**Pressure and the maximum zone-centre phonon frequency without LO shift of AlHO2 (Pmn2_1)**

Question: at which pressure does the maximum zone-centre phonon frequency without LO shift of AlHO2 (Pmn2_1) reach 2390 cm⁻¹, within 20 cm⁻¹? Answered by calculations with PBE in VASP. Runs can be made only at 0, 2.5, 5 and 10 GPa.

First run, at 0 GPa: 2506 cm⁻¹.

Since the first run already sat at an end of the range and came out too high, every remaining candidate lies on one side of it. Next: 2.5 GPa. Result: 2397 cm⁻¹.

The result lies within the tolerance around the target 2390 cm⁻¹. The search stops after two runs.